### The strain along [1-100] under uniaxial stress at which HfS2 (CdI2 type) attains a specified uniaxial stress

The uniaxial stress of HfS2 (CdI2 type) is to be brought to 1.3 GPa, within 0.3 GPa, by adjusting the strain along [1-100] under uniaxial stress. All runs use r2SCAN+D3(BJ)-ATM in the unnamed code. Only the settings -2, -1, +1 and +2 % are accessible to the calculations.

At +2 %, the initial calculation yields 2.8 GPa. At this stage the result is too high. It is known that more stretching needs more tensile stress. The search therefore moves to −1 %, where the value is −1.5 GPa. From the last two runs, a linear estimate puts the target at approximately +1.0 %. The nearest setting that can be used is +1 %, which gives 1.4 GPa. The value is sufficiently close to the target of 1.3 GPa, and the search is complete after three runs.

The table below lists all runs described above, in the order in which they were carried out.

| strain (%) | uniaxial stress (GPa) |
|---|---|
| 2 | 2.8 |
| −1 | −1.5 |
| 1 | 1.4 |